# How to pick, from crystals of space group C2/m, a crystal with a chosen formation energy

We want to find, among 9 crystals of space group C2/m, a crystal with a formation energy of −3.05 eV/atom, allowing 0.06 eV/atom either way. The formation energy is calculated for one candidate after another with PBEsol in the unnamed code.

The table below lists the mean nearest-neighbour distance of each candidate, taken from earlier calculations.

| candidate | mean nearest-neighbour distance (Å) |
|---|---|
| Al2CoRh | 2.49 |
| Zn2Cd5O7 | 2.19 |
| Ta8Nb2Si5 | 2.54 |
| CsCu3S2 | 2.45 |
| Zr2V2ReW | 2.75 |
| Ta8Nb2C5 | 2.18 |
| AlGa2Ag3O6 | 1.98 |
| ZrSiO4 | 1.75 |
| Ta8Nb2Ge5 | 2.62 |

Earlier results tell us something helpful about crystals of space group C2/m: those with a larger mean nearest-neighbour distance mostly have a higher formation energy. We let this guide the search.

We start with CsCu3S2. The calculation gives −0.51 eV/atom. Too high. The next candidate should have a smaller mean nearest-neighbour distance, so we take ZrSiO4, at 1.75 Å, and get −3.04 eV/atom. The search ends with ZrSiO4, at −3.04 eV/atom. That meets the target, and it needed two runs.